I wanted to find the biaxial strain in the (110) plane at which PbO2 (rutile) has a density of 8.75 g/cm³ (tolerance 0.01 g/cm³), so I ran MACE 0.3.16 with MACE-MPA-0 at several settings. The settings available to me are -0.5, 0, +0.5 and +1 %, and nothing in between.

I began with 0 %, which gave 8.91 g/cm³.

The last result was too high, and since stretching a crystal usually lowers its density, +1 % was the sensible next setting. That run gave 8.75 g/cm³. Close enough to the target, so I stopped here.